## Searching crystals of two elements for a target Young's modulus

The goal is a Young's modulus of 156 GPa, within 10 GPa, among 13 crystals of two elements. Each candidate is calculated in turn, using PET-OMat-S in UPET.

Below, each candidate is listed with its volume per atom from earlier calculations.

| candidate | volume per atom (Å³) |
|---|---|
| WMo3 (P4/mmm) | 15.9 |
| YAl2 (cubic Laves) | 20.4 |
| Ge3N4 (Fd-3m) | 10.2 |
| V2W (I4/mmm) | 14.3 |
| TiB2 (P6/mmm) | 8.6 |
| Al5Cu (R-3c) | 15.6 |
| NbMo (Cmm2) | 17.0 |
| ErZn (CsCl type) | 22.1 |
| Ga2In3 (I4/mmm) | 24.5 |
| Hf2Ta3 (C2/m) | 19.8 |
| AlCu3 (Fm-3m) | 12.4 |
| TaCo5 (C2/m) | 11.8 |
| CoN (zinc blende) | 9.6 |

Among crystals of two elements, a larger volume per atom has mostly gone with a lower Young's modulus in earlier results, and the search uses this as a guide.

We start with ErZn, which gives 83 GPa. Too low. Moving to a smaller volume per atom, we try Hf2Ta3 (19.8 Å³) and get 88 GPa. Since the result falls short, the next pick has a smaller volume per atom: WMo3 at 15.9 Å³, yielding 315 GPa. A straight line through the last two results puts the target at a volume per atom of about 18.6 Å³. Of the candidates left, NbMo comes nearest with 17.0 Å³, and it gives 156 GPa. This crystal is the one sought, so the search ends after four runs.